This page records a search for the biaxial strain in the (001) plane that brings the density of TiAl (P4/mmm) to 4.06 g/cm³ (tolerance 0.01 g/cm³), using PBEsol in the unnamed plane-wave code. I have -3, -1.5, 0, +1.5 and +3 % to choose from when setting up runs, and nothing in between.

I started at 0 %, which gives 3.94 g/cm³. The result so far is too low. Since stretching a crystal usually lowers its density, I moved to -1.5 %, which gives 3.99 g/cm³. A straight line through the last two runs reaches the target at about -3.6 %. The nearest setting available is -3 %, which gives 4.06 g/cm³. This lies within the tolerance, which ends the search after three runs.